Identification of a crystal of prescribed density among crystals that contain tungsten

A density of 11.63 g/cm³, to within 0.30 g/cm³, is sought among 9 crystals that contain tungsten. One candidate at a time is calculated with PBEsol in VASP.

Each candidate is listed with its mean atomic mass, which is known beforehand.

| candidate | mean atomic mass (u) |
|---|---|
| Ta2W3 (Fmmm) | 182.68 |
| WN (C2/m) | 98.92 |
| Ru3WO8 (P2/m) | 51.25 |
| AlRu2W (Heusler) | 103.24 |
| Rh2WMo (P4/mmm) | 121.40 |
| TaW3 (R-3m) | 183.12 |
| HfWSi (P3m1) | 130.14 |
| Ta3Nb4WC4 (P3m1) | 95.53 |
| NbW3C3 (R3m) | 97.21 |

In earlier results for crystals that contain tungsten, the mean atomic mass and the density mostly rise together: a higher mean atomic mass is accompanied by a higher density. The choice of candidates follows this trend.

1. The search is begun with AlRu2W, for which 12.26 g/cm³ is obtained.
2. The value exceeds the target. Next, Ta3Nb4WC4 is chosen for its lower mean atomic mass (95.53 u), and 11.71 g/cm³ is obtained.

Accordingly, Ta3Nb4WC4 is the crystal sought, its value of 11.71 g/cm³ meeting the target of 11.63 g/cm³.